For ScBiO3 (P4mm), we search for the pressure that gives a density of 7.357 g/cm³, within 0.050 g/cm³. Each run uses PBEsol in VASP. We can run the calculations only at 0, 4, 8, 12 and 16 GPa.

Our first run uses 0 GPa and returns 7.038 g/cm³. So far the result is too low. We know that pressure raises the density, so the next run uses 8 GPa and gives 7.644 g/cm³. A straight line through the last two runs reaches the target at about 4.2 GPa. The nearest available setting is 4 GPa, which gives 7.345 g/cm³. That is within the tolerance, so no further runs are needed.